The goal is a Fermi velocity of 5.0 ×10⁵ m/s, with a tolerance of 0.2 ×10⁵ m/s. We go through 12 crystals of three elements one at a time and calculate the Fermi velocity with TPSS in VASP. The crystal structures come from a prior relaxation with r2SCAN. Below, each candidate appears with its known mean atomic mass.

| candidate | structure | mean atomic mass (u) |
|---|---|---|
| AlWN2 | P3m1 | 59.71 |
| TaNbAs2 | R-3m | 105.92 |
| Cd2SbBr | R-3m | 106.62 |
| NbW2Mo | P2/m | 139.13 |
| TiNbRu2 | P4/mmm | 85.73 |
| CuSbS2 | R3m | 62.36 |
| CoPtO2 | R-3m | 71.50 |
| PtGeO2 | R-3m | 74.93 |
| AlMoN2 | P3m1 | 37.74 |
| W2SiGe | Pmmm | 117.10 |
| InCuPd2 | Heusler | 97.80 |
| TaNbSi2 | R-3m | 82.51 |

The search draws on earlier results for crystals of three elements, which show that a higher mean atomic mass mostly comes with a higher Fermi velocity.

The search begins with AlMoN2. Its Fermi velocity comes out at 2.3 ×10⁵ m/s. To bring the result up toward the target, we choose a higher mean atomic mass: PtGeO2 with 74.93 u, giving 4.0 ×10⁵ m/s. We next calculate InCuPd2, whose mean atomic mass of 97.80 u lies nearest to the estimate of about 96.81 u from a straight line through the last two results. It gives 8.0 ×10⁵ m/s. A straight line through the last two results puts the target at a mean atomic mass of about 80.65 u. Of the remaining candidates, TaNbSi2 comes nearest (82.51 u) and gives 4.9 ×10⁵ m/s. This crystal is the one the search looks for, so the search ends here.